The question was which of 11 crystals that contain oxygen had a refractive index of 2.214, within 0.040. We calculated the refractive index one candidate at a time, with PBE in the unnamed code. Earlier calculations gave the band gap of each candidate. The table lists them.

| candidate | structure | band gap (eV) |
|---|---|---|
| HfO2 | Pbca | 4.0 |
| RbBe2BO3F2 | R32 | 5.9 |
| PbTiO3 | P4mm | 2.0 |
| NaCNO | R3m | 4.4 |
| TiO2 | I4_1/amd | 2.1 |
| SnPbO3 | cubic perovskite | 1.0 |
| YAlO3 | P6_3/mmc | 3.6 |
| Ba2ScTaO6 | P4/mmm | 1.2 |
| NaNO3 | R-3c | 3.0 |
| CaSO4 | F-43m | 5.0 |
| GaCuO2 | P6_3/mmc | 0.8 |

For crystals that contain oxygen, earlier data linked band gap and refractive index. A larger band gap mostly came with a lower refractive index. That guided which candidate we tried. The search began with NaNO3, which gave 1.483. This was too low. We picked GaCuO2, with a smaller band gap of 0.8 eV. The result was 2.429. The linear estimate gave a band gap of about 1.3 eV. Ba2ScTaO6, at 1.2 eV, was the nearest candidate left. Its result was 2.245. This was the crystal we were looking for. The search stopped.